Using SIESTA 5.4.2 with PBE, we search for the biaxial strain in the (11-20) plane that brings the mean nearest-neighbour distance of KSrCO3F (P-6m2) to 1.881 Å within 0.001 Å. The accessible settings are restricted to 0, +1, +2 and +3 %.

The search begins at 0 %, with a result of 1.856 Å. +2 % is chosen next because the value is too low and stretching a crystal usually moves its atoms apart. This run gives 1.874 Å. The last two results, joined by a straight line, meet the target at roughly +2.8 %. At +3 %, the nearest setting, the calculation yields 1.881 Å. This value falls inside the tolerance, which concludes the search.

The complete sequence of runs is given in the table below.

```
strain (%)  mean nearest-neighbour distance (Å)
0                                         1.856
2                                         1.874
3                                         1.881
```